## Finding the strain along [010] under uniaxial stress for a target minimum direct gap in HfO2 (Pnma)

We look for the strain along [010] under uniaxial stress at which HfO2 (Pnma) has a minimum direct gap of 4.73 eV. A deviation of up to 0.02 eV is accepted. The calculations use HSE06 in the unnamed plane-wave code. The crystal structures had been relaxed beforehand with a different method, r2SCAN. The available settings are limited to -3, -2, -1 and 0 %.

A first calculation at -1 % yields 4.86 eV. This is too high. With one run, the right direction is unknown. The second run uses 0 %. Its result is 4.98 eV. By a linear estimate, the target lies at about -2.1 %. We take the nearest available setting, -2 %. The result is 4.73 eV. The result lies within the tolerance. The search took three runs in total.